Solution sheet: strain along [010] under uniaxial stress and the volume per atom of Al5GaAs6 (Pmm2)

Goal: the strain along [010] under uniaxial stress where Al5GaAs6 (Pmm2)'s volume per atom comes to 23.094 Å³, within 0.020 Å³. Calculations are done with PBEsol in GPAW 26.7.0. We can run the calculation at -1, 0, +1 and +2 % only.

The first run is at 0 %. It gives 22.977 Å³. So far the value is too low. Since stretching a crystal usually gives it more volume, we move to +1 %. The result is 23.089 Å³. The run at +1 % gives 23.089 Å³, which meets the target of 23.094 Å³.